This search looks for the biaxial strain in the (0001) plane that gives Co9Mo (P-6m2) a strain normal to the plane of 0.24 %, within 0.06 %. All runs use SevenNet-0 in SevenNet. Calculations can be done for -1.6, -0.8, +0.8 and +1.6 % and for no other settings.

Starting point: -1.6 %. Result: 0.43 %.

Current value: too high. Since a crystal that is stretched in a plane usually gets thinner across it, the search moves toward -0.8 %. The run at -0.8 % gives 0.24 %. Done. -0.8 %, with 0.24 %. Total: two runs.